Screening crystals of space group I4/mmm for a given mean nearest-neighbour distance

Using VASP 6.6.1 with PBEsol, we calculate the mean nearest-neighbour distance of one candidate at a time until one of the 8 crystals of space group I4/mmm comes within 0.0300 Å of 2.4327 Å.

To guide the search we use the mean atomic mass, already known for each candidate and listed below.

```
candidate  mean atomic mass (u)
SiGe2                      57.8
Nb3Cu4                     76.1
Rb2CaH4                    30.7
Zn3Te2S                    80.6
Zn3Br4F2                   61.5
NaSn2                      86.8
Al2In                      56.3
BaHfSb2                   139.8
```

The search is guided by a trend seen in earlier results for crystals of space group I4/mmm, where a higher mean atomic mass mostly goes with a larger mean nearest-neighbour distance.

Our first calculation is for Nb3Cu4, with a result of 2.6059 Å. To bring the result down, we pick a crystal with a lower mean atomic mass, namely SiGe2 at 57.8 u. The calculation gives 2.7044 Å. With SiGe2, the result moved away from the target although the mean atomic mass pointed the other way. We take this into account and go on. Since we are above the target, we move to a lower mean atomic mass. The candidate is Rb2CaH4 (30.7 u), and it gives 2.4188 Å. This crystal meets the target of 2.4327 Å within the tolerance, so it is the one we were looking for. The search took three runs.